We search among 14 crystals of three elements for one with a mean nearest-neighbour distance of 2.214 Å within 0.040 Å, computing one candidate at a time with SevenNet-l3i5 in SevenNet.

Each candidate comes with a known mean atomic mass, as listed here:

```
candidate     structure  mean atomic mass (u)
BaZrS2             R-3m                  73.2
Ti3GaN2        P6_3/mmc                  40.2
Zn2CdO3              C2                  48.5
NaAuSe             Cmme                  99.6
CoWSi      half-Heusler                  90.3
NaAlS2             P3m1                  28.5
ZrSi5Ge6             C2                  55.6
Mg10GaTl             C2                  43.1
Mn3GaN            Pm-3m                  49.7
Mg3FeO4           Pm-3m                  24.1
ScAlO3             C2/c                  24.0
SiGeO4             C2/m                  27.5
CoNi6Pd            R-3m                  64.7
SiGeO4            F-43m                  27.5
```

For crystals of three elements, earlier results link a higher mean atomic mass with a larger mean nearest-neighbour distance in most cases. The next choice relies on this.

We start with CoWSi. The calculation gives 2.406 Å. Too high. Next comes BaZrS2, with a lower mean atomic mass of 73.2 u. We obtain 2.786 Å. The result for BaZrS2 moves away from the target, against the rule of thumb. The mean atomic mass is not all that counts. We continue the search. Since the result is too high, we go to a lower mean atomic mass: Ti3GaN2, at 40.2 u, gives 2.204 Å. With its value inside the tolerance around the target of 2.214 Å, this crystal completes the search after three runs.